**Finding the share of Ga replaced by Sn that gives GaPt3 (Cu3Au type) the wanted density of states near the Fermi level**

Our goal here: a density of states near the Fermi level of 0.39 states/eV per atom for GaPt3 (Cu3Au type), within 0.01 states/eV per atom, by choosing the right share of Ga replaced by Sn. All runs are done with revPBE in FLEUR. The crystal structures had been relaxed with PBEsol before these calculations. The available settings are 0, 33.3, 66.7 and 100 %. Nothing in between can be computed.

The first run, at 33.3 %, gives 0.48 states/eV per atom.

Too high so far. To see which way the value moves, we try 0 % and get 0.57 states/eV per atom.

From the last two runs, a linear estimate puts the target at roughly 67 %. We run at 66.7 %, as close as we can get, and obtain 0.39 states/eV per atom.

This is within the tolerance of the target, so the search stops here.